The task is to find, among 9 crystals of three elements, one whose transverse speed of sound is 2.97 km/s to within 0.05 km/s. Each candidate is calculated in turn with PBEsol in the unnamed code.

For each candidate, the mean nearest-neighbour distance is known from previous calculations. We list these values first.

| candidate | structure | mean nearest-neighbour distance (Å) |
|---|---|---|
| YCdPd | P-62m | 2.8401 |
| ScGa3O6 | R-3 | 1.9354 |
| CoNiPt4 | P4/mmm | 2.5943 |
| Zn3CdO4 | P-4m2 | 1.9991 |
| ZrTiGe | Cmcm | 2.6558 |
| Cu6PtRh | P-6m2 | 2.5546 |
| TiIrSi2 | Pmmm | 2.6042 |
| Ga2SbAs | P-4m2 | 2.5222 |
| HfAlC2 | P-6m2 | 2.1391 |

The search is guided by a trend seen in earlier results for crystals of three elements, where a larger mean nearest-neighbour distance mostly goes with a lower transverse speed of sound.

For Cu6PtRh, our first candidate, the calculation gives 2.01 km/s.

Since we are below the target, we move to a smaller mean nearest-neighbour distance. The candidate is HfAlC2 (2.1391 Å), and it gives 2.94 km/s.

So this crystal fits the target within the tolerance, and we stop here.